Search for a given density of states at the Fermi level among crystals that contain vanadium

To find which of 12 crystals that contain vanadium came to a density of states at the Fermi level of 1.52 states/eV per atom, within 0.08 states/eV per atom, candidates were calculated singly in VASP 6.6.1 with PBEsol. The following table lists the mean nearest-neighbour distance of every candidate, as obtained in earlier calculations.

| candidate | structure | mean nearest-neighbour distance (Å) |
|---|---|---|
| NaVSe2 | R-3m | 2.65 |
| TaVMoC3 | P3m1 | 2.14 |
| TaVWC3 | P3m1 | 2.14 |
| TaVSi2Ge2 | Cm | 2.61 |
| VPb2BiO6 | P4/mmm | 2.12 |
| ZrVC2 | P4/mmm | 2.19 |
| V4Al2CO | P-3m1 | 2.19 |
| VN | WC type | 2.04 |
| HfV2 | cubic Laves | 2.70 |
| VNiAu | Imm2 | 2.57 |
| V3Ga | Pm-3n | 2.43 |
| VNiCu | Imm2 | 2.48 |

The search was guided by a trend seen earlier for crystals that contain vanadium: where the mean nearest-neighbour distance was larger, the density of states at the Fermi level was mostly higher as well. The search began with HfV2, which gave 2.12 states/eV per atom. Too high. The search moved to a smaller mean nearest-neighbour distance and chose VNiCu, at 2.48 Å, which gave 0.69 states/eV per atom. Taking a linear estimate through the two latest results, the target corresponded to a mean nearest-neighbour distance of about 2.61 Å. TaVSi2Ge2 came nearest with 2.61 Å and gave 0.34 states/eV per atom. Contrary to the rule of thumb, TaVSi2Ge2 gave a value further from the target. The mean nearest-neighbour distance alone did not decide the outcome. A candidate with a larger mean nearest-neighbour distance was needed because the result was too low. NaVSe2, with 2.65 Å, gave 1.55 states/eV per atom. As this crystal met the target of 1.52 states/eV per atom, it was taken as the result of the search.